At which pressure does the minimum direct gap of SnO2 (rutile) reach 3.3 eV, within 0.1 eV? We answer this with GLLB-SC calculations in GPAW 26.7.0. A relaxation with PBEsol precedes these calculations and fixes the crystal structures. The calculations cover only the settings 0, 4, 8 and 12 GPa.

At 8 GPa, the starting point, the calculation yields 3.5 eV. The result lies above the target. Since a single run does not show the direction, we try 0 GPa next and obtain 3.0 eV. From a linear estimate through the last two points, the target lies at about 4.8 GPa. At 4 GPa, the closest available setting, the calculation gives 3.3 eV. Here the result reaches the target of 3.3 eV within the tolerance, and the search ends.